Among 12 crystals of two elements, one with an elastic constant C12 of 29 GPa within 4 GPa is sought. Candidates are calculated one after the other with PET-OMAD-S using UPET. For each candidate, the volume per atom has been determined in previous calculations, as summarised in the table below.

```
candidate             volume per atom (Å³)
Zn2Si (antifluorite)                 16.39
GeSn2 (fluorite)                     26.82
YGa2 (P6/mmm)                        20.18
YZn5 (P6/mmm)                        16.23
SiSn7 (P3m1)                         32.71
Ta2C (CdI2 type)                     13.59
VN (NiAs type)                        8.40
NaAu2 (cubic Laves)                  19.74
ScAl2 (cubic Laves)                  17.76
YPb3 (Cu3Au type)                    27.80
VCr (CsCl type)                      11.88
AlAs (wurtzite)                      22.89
```

In selecting candidates, use is made of the observation, based on earlier results for crystals of two elements, that a larger volume per atom is mostly associated with a lower elastic constant C12.

1. The search begins with Zn2Si, for which the calculation gives 82 GPa.
2. The result is above the target, which points to a crystal with a larger volume per atom. For YPb3, with a volume per atom of 27.80 Å³, the value obtained is 53 GPa.
3. Since the result exceeds the target, the next candidate is chosen with a larger volume per atom. This is SiSn7, with a volume per atom of 32.71 Å³, and its calculation yields 31 GPa.

The result matches the target of 29 GPa within the tolerance, so this crystal is identified as the one sought.